Locating a crystal with a specified minimum optical phonon frequency among crystals of space group Cm

To find a crystal among 13 crystals of space group Cm with a minimum optical phonon frequency of 88.63 cm⁻¹, within 3.00 cm⁻¹, the candidates were calculated one by one with PET-OMat-S, using UPET 0.3.1. The table below lists the bulk modulus of the candidates, as obtained in earlier calculations.

```
candidate    bulk modulus (GPa)
Nb3W4                    237.96
ZnCdCu2O4                108.16
Al4BiSb3                  44.84
NiCu2Pt                  178.92
SiSnPb                    39.03
Nb3Co6PtW3               224.91
Bi3As                     37.60
Cu3Sn2Sb2                 67.98
SiGe                      72.20
Si2Ge3Sn5                 46.49
VMoH                     207.39
Al3Ga2As3P2               69.26
Al5Ni2Cu3                124.72
```

Earlier results for crystals of space group Cm showed that those with a higher bulk modulus mostly had a higher minimum optical phonon frequency, and this guided the choice of candidates.

For the first candidate, Nb3Co6PtW3, the calculation gave a minimum optical phonon frequency of 68.71 cm⁻¹. To bring the value up, the search moved to a higher bulk modulus: Nb3W4, with 237.96 GPa, gave 88.36 cm⁻¹. With this result the crystal being looked for had been found, after two runs.